The aim of this part of the work was to locate the strain along [1-100] under uniaxial stress for which the maximum zone-centre phonon frequency without LO shift of NbN (NiAs type) equals 658.66 cm⁻¹ within a tolerance of 0.60 cm⁻¹. The calculations were carried out with r2SCAN in the unnamed plane-wave code. Since runs are possible only at -1.5, -0.75, 0, +0.75 and +1.5 %, the answer is restricted to these values.

We began at 0 %, where the calculation yields 664.09 cm⁻¹. As this exceeds the target and the direction of the dependence was not yet known, we made a second run at -1.5 % and obtained 669.84 cm⁻¹.

From a linear estimate through the previous two runs, the target should lie at about +1.42 %. The closest setting that can be used is +1.5 %, and it gives 658.59 cm⁻¹. This value lies within the tolerance, so the search was complete after three runs.